Crystals that contain barium with a desired elastic constant C11

Which of 9 crystals that contain barium has an elastic constant C11 of 285.0 GPa, within 10.0 GPa? We calculate the elastic constant C11 one candidate at a time with LDA in GPAW.

Each candidate's formation energy, taken from earlier calculations, is listed in the table.

| candidate | formation energy (eV/atom) |
|---|---|
| BaLiAs (P-6m2) | -0.9840 |
| BaTiO3 (R3m) | -3.4811 |
| BaTiO3 (cubic perovskite) | -3.4790 |
| Ba2SnS3 (P-3m1) | -1.6099 |
| Ba2PI (R-3m) | -1.5982 |
| BaPd2P2 (I4/mmm) | -0.8158 |
| Ba2TaSbO6 (Fm-3m) | -2.8421 |
| BaMg2As2 (P-3m1) | -0.9748 |
| Ba2ZrSnO6 (Fm-3m) | -3.1642 |

For crystals that contain barium, earlier results link a higher formation energy mostly to a lower elastic constant C11. This guides the selection. The first candidate, BaLiAs, gives 83.2 GPa. The result falls short of the target. Next is Ba2TaSbO6, with a lower formation energy of -2.8421 eV/atom, which yields 278.9 GPa. With this result, the crystal matching 285.0 GPa is found.